We search 9 crystals of two elements for a refractive index of 2.239, within 0.030. Each candidate is calculated in turn with r2SCAN+D4 in the unnamed plane-wave code. The table below gives the band gap of every candidate. These values come from earlier calculations.

| candidate | band gap (eV) |
|---|---|
| AcI3 (P6_3/m) | 3.312 |
| MgO (wurtzite) | 4.249 |
| ZnF2 (P4_2/mnm) | 4.282 |
| AlSe (Pnnm) | 1.892 |
| SiS2 (Ibam) | 3.167 |
| CaCl2 (Pnnm) | 6.060 |
| SiSe2 (C222_1) | 2.262 |
| Mg3N2 (R-3c) | 1.866 |
| GaN (P6_3/mmc) | 1.966 |

In earlier results for crystals of two elements, the band gap and the refractive index mostly move in opposite directions. A larger band gap thus points to a lower refractive index. This guides the choice. The search begins with AlSe, which gives a refractive index of 2.462. The value exceeds the target. A larger band gap is called for. SiS2 has 3.167 eV and gives 1.967. The last two results suggest, on a straight line, a band gap of about 2.466 eV. So SiSe2 comes next, with 2.262 eV. It gives 2.453. The target was 2.239. By the data and the search rule, the wanted band gap lies between 2.262 eV and 3.167 eV. None of the remaining candidates lies in this range. The closest was SiSe2, at 2.453. So the search found no crystal.